**Progress on screening crystals that contain fluorine by refractive index**

Which of these 10 crystals that contain fluorine has a refractive index of 1.36, within 0.01? We calculate the refractive index one candidate at a time with PBE in VASP.

The table below collects the minimum direct gap of each candidate, taken from earlier calculations.

| candidate | minimum direct gap (eV) |
|---|---|
| CsRb3Br2F2 (I4/mmm) | 4.14 |
| Pb2BrClF2 (P4mm) | 3.02 |
| CaLiInF6 (P-31c) | 5.44 |
| CaMgF4 (Cmmm) | 6.67 |
| KCdCO3F (P-6m2) | 1.74 |
| Rb2TiF6 (P-3m1) | 4.86 |
| InF3 (R-3c) | 3.98 |
| KSrCO3F (P-6m2) | 4.09 |
| BeF2 (P3_121) | 8.44 |
| BaCdF4 (P4/mmm) | 3.96 |

Among crystals that contain fluorine, a larger minimum direct gap has mostly gone with a lower refractive index in earlier results, so that is our guide here.

The first candidate is Rb2TiF6, and it gives 1.51. That is too high, so we moved to a crystal with a larger minimum direct gap: CaLiInF6, at 5.44 eV. It gives 1.48. A linear estimate from the last two results points to a minimum direct gap near 7.76 eV. The nearest remaining candidate is BeF2 (8.44 eV), which gives 1.34. Since we fell short, the next candidate is CaMgF4, whose minimum direct gap is smaller at 6.67 eV. It comes out at 1.43. Here is where things stand: no remaining candidate has a minimum direct gap between 6.67 eV and 8.44 eV, which is the window the results and the search rule point to. The nearest value we found was 1.34, for BeF2. That closes the search.